The task is to find the biaxial strain in the (0001) plane at which In2O3 (R-3c) has a density of 7.01 g/cm³, to within 0.01 g/cm³. The calculations use PBE in VASP. The calculations can be set up for the following settings and no others: -1, 0, +1 and +2 %.

The first run, at 0 %, gives 6.94 g/cm³. It is known that stretching a crystal usually lowers its density. The value so far is too low, so the next run uses -1 %, with a result of 7.01 g/cm³. The value is close enough to the target, so the search ends after two runs.